This page records a search among 9 films with (100) faces for a work function of 4.79 eV (tolerance 0.03 eV). Each candidate was calculated individually with PBE as implemented in CP2K 2026.2. The table below gives, for each candidate, the mean nearest-neighbour distance obtained in earlier calculations.

| candidate | crystal structure | film | mean nearest-neighbour distance (Å) |
|---|---|---|---|
| OsB2(100) | Pmmn | 8.7 Å | 1.891 |
| NiAs2(100) | Pnnm | 7.0 Å | 2.317 |
| TiTaSiGe(100) | Pmn2_1 | 3.5 Å | 2.579 |
| SrNi2Ge2(100) | I4/mmm | 4.2 Å | 2.464 |
| Li2Au5(100) | C2/m | 9.4 Å | 2.735 |
| HfNi2Si2(100) | I4/mmm | 7.4 Å | 2.358 |
| CoSbS(100) | Pmn2_1 | 7.3 Å | 2.259 |
| Hf2Si3Ge(100) | C2 | 4.4 Å | 2.519 |
| Nb2ReW3(100) | – | 10 Å, Re at the surface | 2.673 |

Among films with (100) faces, a larger mean nearest-neighbour distance has in earlier results mostly gone together with a smaller work function, and the search makes use of this. The search begins with Nb2ReW3(100), which gives 4.17 eV. The next candidate is NiAs2(100), selected for its smaller mean nearest-neighbour distance of 2.317 Å, since the previous value was too low. Its result is 4.78 eV. NiAs2(100) meets the target with 4.78 eV.